In this exercise, the pressure is varied until the mean nearest-neighbour distance of Ba3WS6 (Fm-3m) equals 2.62 Å within 0.01 Å. The values are calculated with PET-OMAD-S using UPET. The admissible settings for a run are 0, 1.5, 3 and 4.5 GPa. No other values can be treated.

At 3 GPa, the initial run gives 2.64 Å.

Because pressure usually brings the atoms closer together, a result that is too high tells us on which side of the current setting to look. The next run uses 4.5 GPa and yields 2.62 Å. This lies within the tolerance of the target, and the search ends here after two runs.